# Shear strain between [010] and [001] as a means of setting the mean nearest-neighbour distance of Ti4Ni4Si3Ge (Pm)

The aim here is to find the shear strain between [010] and [001] for which Ti4Ni4Si3Ge (Pm) has a mean nearest-neighbour distance of 2.375 Å, within 0.002 Å, using PBEsol calculations in VASP 6.6.1. Runs are limited to 0, +2.25, +4.5 and +6.75 %, and no intermediate settings are available.

The initial calculation at 0 % yields 2.386 Å. A value that is too high at the outermost setting leaves only one direction for the search. The next run therefore used +4.5 %, and the value obtained was 2.363 Å.

Drawing a straight line through the two most recent points gives about +2.2 % for the target. The closest setting we can use is +2.25 %, and it yields 2.375 Å. The target value is thus reached within the tolerance, and the search ends at this point.